This report tracks a search for the share of S replaced by O that brings the entropy at 298 K of ZnS (zinc blende) to 23.50 J/(K·mol of atoms) within 0.40 J/(K·mol of atoms), using PET-OMAD-S in UPET. Only the settings 0, 25, 50, 75 and 100 % are available for runs.

Starting at 75 % gives 24.79 J/(K·mol of atoms). This is too high, and one run does not show which way to go, so a second run follows at 100 %. It gives 22.80 J/(K·mol of atoms). No setting meets the target. 75 % and 100 % are neighbours and bracket 23.50 J/(K·mol of atoms), yet both miss the tolerance. Closest: 100 %, at 22.80 J/(K·mol of atoms). Linear interpolation places the target near 91 %.